The task is to find the pressure that gives Ni2AsBr (P-6m2) a density of states near the Fermi level of 0.49 states/eV per atom. The result may differ from the target by 0.01 states/eV per atom. Each run uses WC in SIESTA. We can run calculations at the following settings only: 0, 5, 10 and 15 GPa.

The first run is at 0 GPa. It gives 0.59 states/eV per atom. With the starting setting at the edge of what is available and its result above the target, the search can only proceed in one direction. It moves to 5 GPa, where the calculation returns 0.55 states/eV per atom.

The change was in the right direction. It was too small. A run further on, at 10 GPa, gives 0.52 states/eV per atom. Drawing a straight line through the last two results gives about 15.0 GPa for the target. The nearest setting available is 15 GPa. It yields 0.49 states/eV per atom. The result lies within the tolerance. The search took four runs in total.